Finding the biaxial strain in the (001) plane that gives Ta3VO8 (P2/m) a set strain normal to the plane

Task: find the biaxial strain in the (001) plane at which the strain normal to the plane of Ta3VO8 (P2/m) reaches 1.3 % within 0.2 %, using PBE calculations in VASP. The calculations can be run at -2, -1, +1 and +2 % and at no other setting.

Start at +2 %, which gives -2.4 %.

So far the value is too low, and a crystal that is stretched in a plane usually gets thinner across it. This points to +1 %, giving -1.2 %.

Drawing a straight line through the last two results gives roughly -1.1 %. The closest setting, -1 %, yields 1.2 %.

This lies within the tolerance. Done after three runs.